Task: find the shear strain between [11-20] and [1-100] at which Si3N4 (P6_3/m) has a minimum direct gap of 7.429 eV (tolerance 0.008 eV). Calculations are run with GLLB-SC in GPAW. Prior to these calculations, all structures had been relaxed with PBEsol. Only the settings 0, +1.5, +3 and +4.5 % are available for calculation.

At 0 %, 7.446 eV is obtained.
With the first value too high and the first setting already at the edge of the range, all remaining candidates lie on one side. The run at +1.5 % followed, giving 7.424 eV.
This falls within the tolerance, so no further settings were tried.